The goal is a density of 6.05 g/cm³ for Al2GaIn3N6 (Cm), give or take 0.02 g/cm³. The question is what biaxial strain in the (001) plane gets there. We use PBEsol calculations in VASP 6.6.1 to find out. Runs were possible at a fixed set of settings only. These were -2.4, -1.2, 0, +1.2 and +2.4 %.

The search begins at 0 %, with a result of 5.88 g/cm³.

The search tries -1.2 % next and gets 5.97 g/cm³. The reason for this choice is simple. The value was too low, and stretching a crystal usually lowers its density.

A linear estimate puts the target at roughly -2.3 %. We try -2.4 %, the nearest setting, and get 6.05 g/cm³.

That is within the tolerance, and the search ends.